**Searching crystals that contain magnesium for a wanted minimum direct gap**

Which of 10 crystals that contain magnesium has a minimum direct gap of 3.62 eV, within 0.08 eV? We calculate the minimum direct gap with AM05 in SIESTA 5.4.2, one candidate at a time. The atomic positions and cells were first relaxed with PBE. The mean atomic mass is already known for each candidate. The table lists it.

| candidate | mean atomic mass (u) |
|---|---|
| Mg2ZnCdO4 (P4mm) | 36.3 |
| MgTiO3 (R-3) | 24.0 |
| Mg2ZnGeO4 (P4mm) | 31.3 |
| MgZn3O4 (P3m1) | 35.6 |
| MgPbSeS (Pmm2) | 85.6 |
| MgZnCd2O4 (P3m1) | 47.3 |
| MgCdSe2 (P3m1) | 73.7 |
| Mg5TeSe3S (Imm2) | 51.8 |
| MgZnO2 (C2/m) | 30.4 |
| Mg3ZnO4 (R3m) | 25.3 |

Earlier results for crystals that contain magnesium show that a higher mean atomic mass mostly goes with a smaller minimum direct gap. This guides the choice.

We start with Mg5TeSe3S. The result is 2.04 eV. This is too low. So the next crystal should have a lower mean atomic mass. We take Mg3ZnO4, with mean atomic mass 25.3 u. It gives 2.42 eV. Since the result is too low, we choose a crystal with a lower mean atomic mass. This is MgTiO3, at 24.0 u. Its result is 3.58 eV. So this is the crystal we were looking for.